One candidate at a time, PBE+U calculations in VASP give the maximum atomic spin moment of 15 crystals that contain gadolinium, until one reaches 6.89 μB within 0.01 μB. The table lists the volume per atom of every candidate, taken from earlier calculations.

| candidate | structure | volume per atom (Å³) |
|---|---|---|
| Gd2Ga9Co3 | Cmcm | 16.10 |
| Gd6Al16Ir7 | Fm-3m | 17.62 |
| Gd2Zn3Be3Sb3 | P-62m | 19.94 |
| Na3Gd3IrAs4 | P6_3mc | 24.01 |
| Gd4CoCuO8 | Cmmm | 12.67 |
| Gd3FeCo | C2/m | 23.81 |
| Gd4InIr | F-43m | 27.79 |
| EuGd2Pd9As6 | C2/m | 18.58 |
| Gd8BiSb5 | I-4 | 29.50 |
| Na2Gd2Ti3O10 | I4/mmm | 12.38 |
| Gd6Co6AsP16 | I-43m | 17.29 |
| Gd3Ni7P4 | C2/m | 14.43 |
| Gd4ZrAl9In6 | R-3m | 21.62 |
| Gd3FeO6 | Cmc2_1 | 14.31 |
| GdGaIn5Pt3 | Pmmn | 21.70 |

Previous work on crystals that contain gadolinium shows that their volumes per atom and maximum atomic spin moments mostly increase together, which guides the selection.

1. The first candidate is EuGd2Pd9As6, with a maximum atomic spin moment of 6.91 μB.
2. This is too high, so a crystal with a smaller volume per atom is next: Gd6Co6AsP16, with 17.29 Å³. It gives 6.89 μB.

This crystal is therefore the one sought, and the search ends after two runs.